Matching a wanted volume per atom with one of the crystals that contain zinc

Here the search runs over crystals, not settings: 11 crystals that contain zinc, each calculated in turn with AM05 in VASP, until one has a volume per atom of 10.96 Å³ within 0.70 Å³.

Here are the candidates with their known mean atomic mass:

| candidate | structure | mean atomic mass (u) |
|---|---|---|
| ZnCu2GeTe4 | I-4 | 97 |
| ZnTe | zinc blende | 96 |
| CaZnPI | R3m | 66 |
| ZnCdCu4Ge2Se8 | Amm2 | 76 |
| ZnTe | P6_3mc | 96 |
| Zn2C | antifluorite | 48 |
| HfZn2GeO6 | R3 | 48 |
| ZnCu | CsCl type | 64 |
| ZnCu2SiTe4 | I-42m | 91 |
| MgZn3O4 | P3m1 | 36 |
| MgZnSe2 | Fd-3m | 62 |

We can use a trend from earlier results: in crystals that contain zinc, a higher mean atomic mass usually comes with a larger volume per atom.

Candidate one is ZnCdCu4Ge2Se8, and its volume per atom is 22.29 Å³.

That is too high, so the next crystal should have a lower mean atomic mass: Zn2C, with 48 u. It gives 11.26 Å³.

So this is the crystal we wanted, found after two runs.